The strain along [001] under uniaxial stress at which the transverse strain of GeS2 (I-42d) reaches -1.489 %, within 0.200 %, is determined from calculations with HSE06 in the unnamed code. Only the settings -3, -1.5, +1.5 and +3 % could be sampled in the runs.

The search is started at -3 %, which yields 1.542 %. The last value was found to be too high. This points to the side of -1.5 %, because a crystal that is stretched in one direction usually shrinks across it, and a value of 0.784 % was obtained with that setting. A linear estimate from the last two runs places the target at about +3.0 %. The calculation is therefore performed at +3 %, the closest available setting, and yields -1.575 %. Since the deviation from -1.489 % is within the tolerance, this setting was accepted and the search was terminated after three runs.